**Finding the biaxial strain in the (10-10) plane that gives HfZn2SnO6 (R3) the wanted band gap**

I want to know at which biaxial strain in the (10-10) plane the band gap of HfZn2SnO6 (R3) comes to 2.462 eV, within 0.008 eV. To find out, I run PBE calculations in CP2K. For this question, I am limited to -1.6, -0.8, 0, +0.8 and +1.6 %.

My first run is at 0 %. The result is 2.500 eV.

That is too high, and a single run does not tell me which way to go, so I make a second run at +0.8 %. It gives 2.462 eV. That meets the tolerance, and the search is complete.